**Search over biaxial strain in the (0001) plane for a chosen band gap in GaInS2 (R3m)**

Search over the biaxial strain in the (0001) plane for GaInS2 (R3m), target band gap 1.728 eV, tolerance 0.040 eV. Method r2SCAN+D4, program VASP. All structures had been relaxed with PBE+D3(BJ) prior to the calculations. Runs can be set up at -2, -1, 0, +1 and +2 %. Intermediate settings are not possible.

At 0 % the first run gives 1.380 eV. Too low. One run does not show which way to go, so a second run at −1 %: 1.597 eV. A straight line through the last two runs reaches the target at about −1.6 %. Nearest available setting −2 %: 1.712 eV. The target was 1.728 eV, and this result is within tolerance. Done.